The question is at which pressure the lattice parameter a of SrTiO3 (cubic perovskite) reaches 3.8759 Å, within 0.0020 Å. This is answered by calculations with MACE-MPA-0+D3(BJ) in MACE 0.3.16. The available settings are limited to 0, 2, 4 and 6 GPa.

The initial run was done at 0 GPa and yields 3.9174 Å. The value so far is too high. Since pressure usually shortens the lattice parameters, the next run uses 4 GPa, which gives 3.8897 Å. The linear estimate based on the last two points is about 6.0 GPa. Since 6 GPa is the nearest setting that can be used, it was run next and yields 3.8767 Å. The result is close enough to the target of 3.8759 Å, and three runs were needed in total.